The aim here is a mean nearest-neighbour distance of 2.676 Å for Ti2W (I4/mmm), to within 0.001 Å, by adjusting the biaxial strain in the (001) plane. Each trial is a calculation with PET-OMAD-S in UPET. It helps to keep in mind that the calculations cover just -1.5, -0.75, 0, +0.75 and +1.5 %, and nothing beyond these settings.

The first run, at +1.5 %, gives 2.699 Å. It is known that stretching a crystal usually moves its atoms apart. Because the result obtained so far is too high, the next run uses +0.75 %, and it yields 2.692 Å. A linear estimate from the last two runs puts the target near -0.96 %. The nearest setting we can use is -0.75 %, and it yields 2.681 Å. The last two points, joined by a straight line, suggest about -1.43 %. So the next run is at -1.5 %, the nearest setting, with a result of 2.676 Å. That result lies within the tolerance, and the search ends here, after four runs.